The lattice parameter a of Ta2VN3 (P-6) as a function of share of Ta replaced by Hf

At which share of Ta replaced by Hf does the lattice parameter a of Ta2VN3 (P-6) come to 5.114 Å, to within 0.001 Å? This question is addressed through r2SCAN calculations carried out in VASP 6.6.1. Calculations can be carried out only at the following settings: 0, 8.33, 16.67 and 25 %.

The initial run was made at 8.33 % and produced 5.120 Å. To determine the direction of change, given that the value is too high, a second run was made at 16.67 %. It produced 5.128 Å. On a straight-line estimate through the last two results, the target lies at about 2.1 %. The next run was therefore made at 0 %, the nearest possible setting, and gave 5.114 Å. This lies within the tolerance of the target, and the search is concluded after three runs.